In this protocol the pressure is varied until the volume per atom of BaTiO3 (R3m), calculated with PBEsol in VASP 6.6.1, matches 12.070 Å³ within 0.030 Å³. Runs are available at 0, 2.5, 5 and 7.5 GPa and at no other setting.

A first calculation at 0 GPa gives a value of 12.691 Å³. As the current result is too high and pressure lowers the volume per atom, the search continues on the side this indicates, with 2.5 GPa. That run gives 12.460 Å³. A straight line through the last two runs reaches the target at about 6.7 GPa. The nearest available setting is 7.5 GPa, and there the calculation gives 12.083 Å³. The result therefore agrees with the target of 12.070 Å³ within the tolerance, and no further runs are needed.

The following table gives every run of the procedure in the sequence in which it was performed.

```json
[
  {"pressure (GPa)": 0, "volume per atom (Å³)": 12.691},
  {"pressure (GPa)": 2.5, "volume per atom (Å³)": 12.460},
  {"pressure (GPa)": 7.5, "volume per atom (Å³)": 12.083}
]
```